The question now is at which biaxial strain in the (001) plane the band gap of SrTiO3 (I4/mcm) reaches 1.86 eV, to within 0.01 eV. I answer it with PBE calculations in ABINIT 10.8.3. The crystal structures had been relaxed beforehand with a different method, PBEsol. Runs are possible at -1.5, -0.75, 0, +0.75 and +1.5 %, and at no other settings.

The first run, at 0 %, gives 1.99 eV. The result lies above the target, and a second run is needed to find the direction. At -0.75 % it comes out at 2.05 eV.

The linear estimate from the last two runs is about +1.63 %. The nearest setting I can use is +1.5 %, and there I obtain 1.86 eV. That meets the target 1.86 eV within the tolerance, and I stop.